**Which of the films that contain indium reaches the wanted ionisation energy**

Which of 12 films that contain indium reaches an ionisation energy of 5.46 eV, within 0.05 eV? To answer this, the ionisation energy is computed with HSE06@PBE in GPAW for one candidate at a time. A prior relaxation with PBEsol provided the crystal structures on which these calculations are based.

The following table gives the band gap of the candidates, taken from calculations made earlier.

```
candidate             crystal structure    film  band gap (eV)
AlGa2In3P6(100)                      C2   6.0 Å            1.3
Al3In3SbAs3P2(10-10)               P31m  18.6 Å            1.6
NaInS2(11-20)                      R-3m   5.7 Å            2.4
AlGaIn2O6(11-20)                    R-3   7.9 Å            2.9
GaInAsP(010)                         Cm  10.2 Å            1.5
Al2GaInP4(010)                       Cm   3.9 Å            2.7
GaInN2(11-20)                      P3m1   8.4 Å            1.7
AlGaInN3(11-20)                    P3m1   9.8 Å            2.1
AlIn2Sb3(100)                     I-4m2   9.1 Å            1.2
Al3InN4(11-20)                     P3m1   4.8 Å            2.3
Al2InAsP2(11-20)                   P3m1   6.0 Å            1.1
LiInO2(001)                    I4_1/amd   7.0 Å            2.3
```

The choice is guided by earlier results for films that contain indium, where the ionisation energy is mostly higher when the band gap is larger.

Starting the search, AlGaInN3(11-20) is calculated first and gives 6.13 eV. This is too high, so the next candidate should have a smaller band gap. The choice is GaInAsP(010), whose band gap is 1.5 eV, and it gives 5.45 eV. The calculation for GaInAsP(010) gives 5.45 eV, which meets the target. In total, two runs were needed.